We determine the pressure at which Si3SnC2 (I-4m2) has a lattice parameter a of 2.982 Å. The tolerance is 0.007 Å. Calculations use PBE as implemented in VASP. Calculations are available only at 0, 5, 10 and 20 GPa.

Our first run uses 0 GPa and returns 3.061 Å. The result to date is too high. The next step follows from the fact that pressure usually shortens the lattice parameters. Setting 5 GPa gives 3.018 Å. A linear estimate from the last two runs points to about 9.2 GPa. We run the closest available setting, 10 GPa. This yields 2.981 Å. This agrees with the target within the tolerance, and the search ends.